### Tuning the transverse speed of sound of Na4SiGeO6 (Cm) through the share of O replaced by S

The aim is to find the share of O replaced by S at which the transverse speed of sound of Na4SiGeO6 (Cm) equals 2.423 km/s to within 0.030 km/s. I use SevenNet-l3i5 calculations carried out with SevenNet. Calculations were feasible at 16.7, 66.7, 83.3 and 100 % and at no other setting.

I start at 100 % and obtain 2.164 km/s.

I began at an extreme of the setting range and obtained a value below the target. That left settings on one side only, and I continued with 83.3 %, which yielded 2.195 km/s.

Since the previous step went the right way but not far enough, the next run is at 66.7 %. The result is 2.435 km/s.

This matches the target of 2.423 km/s within the tolerance, so I stopped the search after three runs.